Among 10 crystals of space group P4/mmm, one with an effective electron mass of 0.28 mₑ within 0.02 mₑ is sought. Candidates are calculated one after another using r2SCAN in VASP. Earlier calculations give the minimum direct gap of each candidate, as listed in the following table.

```
candidate   minimum direct gap (eV)
CsN3                           4.37
ScInN2                         1.31
LuBi2ClO4                      2.04
Sr3Hf2SnO9                     4.13
BaHfSO2                        2.90
ZrGe2SnO6                      1.93
ScAlN2                         1.14
La2YSc3O9                      3.10
CsPbBr2Cl                      2.10
LaLuAl2O6                      4.22
```

Earlier results for crystals of space group P4/mmm show that those with a larger minimum direct gap mostly have a larger effective electron mass. This trend guides the choice of candidates.

Calculated first, BaHfSO2 has an effective electron mass of 0.42 mₑ.

The value lies above the target. The search therefore moves to LuBi2ClO4, with a smaller minimum direct gap of 2.04 eV, and obtains 0.28 mₑ.

This crystal is therefore the one sought, and the search ends.